WMo (Cmm2): volume per atom against biaxial strain in the (001) plane

We search for the biaxial strain in the (001) plane that brings the volume per atom of WMo (Cmm2) to 16.335 Å³. The tolerance is 0.030 Å³. All runs use EAM in LAMMPS 22 Jul 2025. We can run at 0, +1, +2 and +3 %. No other settings are possible.

The first run, at 0 %, gives 15.812 Å³. So far the result is too low. Since stretching a crystal usually gives it more volume, the next run uses +1 %. The result is 15.996 Å³.

A straight line through the last two runs reaches the target at about +2.8 %. The nearest available setting is +3 %. It gives 16.353 Å³. This falls within the tolerance of the target value, 16.335 Å³. The search ends after three runs.

The runs appear below in the order in which they were carried out.

```
strain (%)  volume per atom (Å³)
0                         15.812
1                         15.996
3                         16.353
```